Which of 15 crystals of space group Cm that contain oxygen has a volume per atom of 12.93 Å³, within 0.10 Å³? The volume per atom was calculated for one candidate at a time with r2SCAN in VASP 6.6.1. The table below lists the mean atomic mass of each candidate, which is already known.

```
candidate      mean atomic mass (u)
InBiO3                         74.4
Lu2SiGeO7                      51.1
Zn5CdO6                        44.6
Ta4Nb2O15                      54.7
Ti2NbVO8                       30.6
HfIn4Si2GeO14                  45.0
TiVW2O8                        49.5
TaVMoO8                        41.4
BaZr2PbO6                      62.3
LaSc5Al2O12                    30.5
MgZn7O8                        38.1
HfGa4Si2GeO14                  36.8
Ga3InO6                        42.0
Si2Sn2SO7                      36.5
HfTi2VO8                       37.8
```

Within crystals of space group Cm that contain oxygen, the mean atomic mass and the volume per atom have mostly risen together in earlier results, those with a higher mean atomic mass having a larger volume per atom. The next candidate is chosen accordingly.

The value obtained for InBiO3, the starting candidate, is 16.20 Å³. The value lies above the target. Zn5CdO6, whose mean atomic mass is lower at 44.6 u, is therefore calculated next and gives 12.58 Å³. Linear estimate from the last two results: a mean atomic mass of about 47.5 u. The closest remaining candidate is TiVW2O8, at 49.5 u. It gives 11.31 Å³. Against the rule of thumb, TiVW2O8 takes the result further from the target. This indicates that the mean atomic mass does not account for everything, and the search is continued. To raise the result, a candidate with a higher mean atomic mass is needed. BaZr2PbO6, at 62.3 u, gives 14.79 Å³. Linear estimate from the last two points: target at a mean atomic mass of about 55.5 u. Closest remaining candidate: Ta4Nb2O15, at 54.7 u. Result: 12.90 Å³. The result falls within the tolerance, so this crystal is the one that was looked for, and the search ends after five runs.